## Which of the films that contain palladium has the maximum atomic spin moment we are after?

We have 12 films that contain palladium and want the one with a maximum atomic spin moment of 0.9 μB, allowing 0.1 μB. The maximum atomic spin moment is calculated with r2SCAN in the unnamed plane-wave code for one candidate at a time. The atomic positions and cell shapes were relaxed with PBEsol first.

The following table shows the density of states near the Fermi level for all candidates, known from earlier calculations.

```
candidate            crystal structure                     film  DOS within 0.2 eV of the Fermi level (states/eV per atom)
Mn2FeCoPd2Si2(110)                   –   8 Å, Co at the surface                                                       0.41
Fe6PdPt(111)                         –   8 Å, Pd at the surface                                                       1.08
Mn2FeCuPd2Si2(110)                   –   8 Å, Cu at the surface                                                       0.40
Co4Pd3(100)                       C2/m                   15.6 Å                                                       0.82
Ni6AuPd(110)                         –   8 Å, Au at the surface                                                       1.04
Co3PdRu3Si3Ge2(100)                  –  14 Å, Pd at the surface                                                       0.36
Mn2CrFePd2Si2(110)                   –   8 Å, Cr at the surface                                                       0.51
Ni3Pd(110)                           –   8 Å, Pd at the surface                                                       1.09
Fe3CoNiPd(010)                      Cm                    5.4 Å                                                       0.79
MnCrNiPd(110)                        –   8 Å, Cr at the surface                                                       0.69
Fe2Ni3PdB3(010)                      –   8 Å, Pd at the surface                                                       0.51
NiAuPd2(110)                         –   8 Å, Au at the surface                                                       0.94
```

For films that contain palladium, a higher density of states near the Fermi level mostly goes with a smaller maximum atomic spin moment, according to earlier results. This helps us decide which candidate to try.

We start with Fe2Ni3PdB3(010). Its maximum atomic spin moment is 2.3 μB. That is too high, so the next candidate should have a higher density of states near the Fermi level: Co4Pd3(100), with 0.82 states/eV per atom. It gives 2.2 μB. Too high. Next is Ni3Pd(110), whose density of states near the Fermi level is higher, at 1.09 states/eV per atom. Its result is 0.9 μB. This lies within the tolerance of the target, so we have found our crystal.